**The elastic constant C13 across crystals of space group P4/mmm and the search for a target value**

Using MACE-MPA-0 in MACE, we calculate the elastic constant C13 of 9 crystals of space group P4/mmm one by one until a value of 137 GPa, within 4 GPa, is found.

The table below lists the formation energy of the candidates, as obtained in earlier calculations.

| candidate | formation energy (eV/atom) |
|---|---|
| CaZrSeO2 | -2.5229 |
| Na6IClO2 | -1.4609 |
| Al2Ir | -0.6762 |
| AlPb2SbO6 | -1.7726 |
| ZrVCN | -1.0000 |
| BaTaPO2 | -2.1004 |
| Co6PtRuC2 | 0.1591 |
| Ga6AgPd | -0.1255 |
| Fe6CoNi5 | -0.0310 |

The choice of the next candidate follows a tendency seen in earlier results for crystals of space group P4/mmm, where a higher formation energy mostly goes with a higher elastic constant C13.

1. For Al2Ir, the first candidate, the elastic constant C13 comes out as 80 GPa.
2. Because this is too low, the search moves to Co6PtRuC2, a crystal with a higher formation energy of 0.1591 eV/atom. Its result is 136 GPa.

This crystal is therefore the one that was sought, and the search ends after two runs.